At which biaxial strain in the (0001) plane does the band gap of GaS (P6_3/mmc) come to 1.606 eV, within 0.020 eV? This was determined from PBE+D3(BJ) calculations in Quantum ESPRESSO 7.5. Only the settings -1.6, -0.8, 0, +0.8 and +1.6 % are accessible in the present set of runs.

Our initial setting of +0.8 % gives 1.444 eV. The value falls short of the target, and with a single run the direction is unknown. At −0.8 %, a second calculation gives 1.593 eV. Since this result is within the tolerance, no further runs were needed. In total, the search took two runs.